Which pressure gives NbAl2 (I4/mmm) a minimum optical phonon frequency of 241 cm⁻¹, within 1 cm⁻¹? Runs with PBEsol in the unnamed plane-wave code settle this. Only 0, 3, 6 and 9 GPa may be used as settings for the runs.

A first calculation at 0 GPa yields 227 cm⁻¹. Since the first run was already at an end of the range and came out too low, all remaining settings lie on one side. 6 GPa is next and gives 241 cm⁻¹. The target of 241 cm⁻¹ is met at 6 GPa (241 cm⁻¹), after two runs.